Matching a wanted formation energy among crystals that contain barium

Among 10 crystals that contain barium, we search for one with a formation energy of -3.230 eV/atom, within 0.100 eV/atom, calculating each candidate in turn with PBE in the unnamed code. Earlier work has calculated the volume per atom for all candidates. The table lists them.

```
candidate             volume per atom (Å³)
Ba4MgZr5O15 (Cmmm)                   14.83
BaSrTi2O6 (P4/mmm)                   12.59
Ba2HfTiO6 (Fm-3m)                    13.88
BaMgCd4Sb4 (P2/m)                    30.45
BaSr3Ag8As8 (I4/mmm)                 23.04
BaLaNi2O6 (P4/mmm)                   11.73
Ba2NaOsO6 (Fm-3m)                    14.59
BaCaNCl (R3m)                        23.39
Ba3SrSi8 (R32)                       25.07
Ba2AuPtAs2 (P-6m2)                   27.32
```

Earlier results for crystals that contain barium show that those with a larger volume per atom mostly have a higher formation energy as well. This trend guides the choice of candidates.

1. The first candidate is Ba4MgZr5O15, and its formation energy comes out at -3.124 eV/atom.
2. Too high. We turn to Ba2HfTiO6, whose volume per atom is smaller at 13.88 Å³, and obtain -3.207 eV/atom.

The result meets the target of -3.230 eV/atom, so this crystal is the answer.